This search asks which of 8 crystals that contain iron reaches a density of 9.280 g/cm³, within 0.090 g/cm³. We use PET-OMat-S in UPET 0.3.1 and calculate one candidate at a time.

Here are the candidates with their mean atomic mass, which is known in advance.

```json
[
  {"candidate": "NbFeB", "structure": "Fmmm", "mean atomic mass (u)": 53},
  {"candidate": "Ba2FePbO6", "structure": "Fm-3m", "mean atomic mass (u)": 63},
  {"candidate": "ScCrFeCoO6", "structure": "R3", "mean atomic mass (u)": 31},
  {"candidate": "Fe2CoNiB4", "structure": "Pm", "mean atomic mass (u)": 34},
  {"candidate": "Fe3Sn", "structure": "P6_3/mmc", "mean atomic mass (u)": 72},
  {"candidate": "Fe5Ni", "structure": "P-6m2", "mean atomic mass (u)": 56},
  {"candidate": "FeCoSi", "structure": "P-3m1", "mean atomic mass (u)": 48},
  {"candidate": "FeNiPdPt", "structure": "R3m", "mean atomic mass (u)": 104}
]
```

Our choice was guided by earlier results for crystals that contain iron, which show that those with a higher mean atomic mass mostly also have a higher density. The first candidate is NbFeB, and its density comes out as 7.678 g/cm³. That is too low. The next candidate should have a higher mean atomic mass, so we choose Fe3Sn, with 72 u, and obtain 8.551 g/cm³. That lies below the target, so we move to FeNiPdPt, which has a higher mean atomic mass of 104 u. The calculation gives 12.666 g/cm³. At this point the search comes to an end. The rule and the results so far call for a mean atomic mass between 72 u and 104 u, but every candidate still untried lies outside that range. The closest value obtained was 8.551 g/cm³, for Fe3Sn.